Target band gap among crystals that contain indium

The 13 crystals that contain indium are searched for a band gap of 2.12 eV, within 0.20 eV, by calculating one candidate at a time with B3LYP in the unnamed plane-wave code. Before these calculations, each structure was relaxed with PBE.

Each candidate's mean atomic mass is known beforehand and listed below.

| candidate | structure | mean atomic mass (u) |
|---|---|---|
| InCuSe2 | I-42d | 84 |
| Al3In3Sb2AsP3 | P31m | 70 |
| Gd3Sc4InO12 | P3m1 | 48 |
| ScInSiGeO7 | P1 | 34 |
| Ga3InO6 | Cm | 42 |
| In2Si2O7 | C2/m | 36 |
| GdSc4In3O12 | P3m1 | 44 |
| AlIn5N6 | Pmm2 | 57 |
| GaInSiGeO7 | P1 | 36 |
| Y2ScIn3N6 | Pm | 54 |
| AlInSiGeO7 | P1 | 32 |
| In5BN6 | Pmm2 | 56 |
| YInSiGeO7 | P1 | 38 |

The choice is guided by earlier results for crystals that contain indium: where the mean atomic mass is higher, the band gap is mostly smaller. The first candidate is Al3In3Sb2AsP3, with a band gap of 0.84 eV. The result is too low, so AlIn5N6 follows, with a lower mean atomic mass of 57 u. It yields 1.22 eV. Too low. Next is Gd3Sc4InO12, whose mean atomic mass is lower at 48 u, giving 3.67 eV. By a straight line through the last two results, the target lies at a mean atomic mass of about 54 u. Y2ScIn3N6 (54 u) is nearest and yields 2.11 eV. This crystal meets the target 2.12 eV within the tolerance and ends the search after four runs.